Finding a crystal with a set band gap among crystals that contain scandium

Out of 13 crystals that contain scandium, we wanted the one whose band gap is 2.1 eV, give or take 0.2 eV. Each candidate was calculated in turn with PBEsol, using GPAW. For the crystal structures, a relaxation with another method, PBE, was done first.

What we did know from the start is the mean atomic mass of each crystal:

| candidate | structure | mean atomic mass (u) |
|---|---|---|
| ScPO4 | I-4 | 23 |
| ScZnInC2 | P-4m2 | 50 |
| ScNi5 | P6/mmm | 56 |
| Sc3AlO6 | R3 | 26 |
| LuScO3 | R32 | 54 |
| ScTaAl2O7 | Cmmm | 36 |
| ScAlIn2O6 | P-6m2 | 40 |
| Sc3ZrHf2FeTe2 | Amm2 | 99 |
| YScO3 | Pnma | 36 |
| Sc2SeO2 | I4/mmm | 40 |
| Sc4AlInFe2 | Pmmm | 54 |
| Sc2ZnPbO6 | P-6m2 | 46 |
| ScGaN2 | Cm | 36 |

For crystals that contain scandium, earlier results suggest a trend: the mean atomic mass and the band gap tend to move in opposite directions, so those with a higher mean atomic mass mostly have a smaller band gap. This guides which one to pick. For the first run I took Sc2SeO2, and the result is 1.1 eV. The value is too low. Going to a lower mean atomic mass leads to Sc3AlO6 at 26 u, which gives 4.3 eV. The result is above the target. I therefore moved to a crystal with a higher mean atomic mass, namely ScTaAl2O7 (36 u), which gives 1.9 eV. This is close enough to the target of 2.1 eV, so the search ends here, after three runs.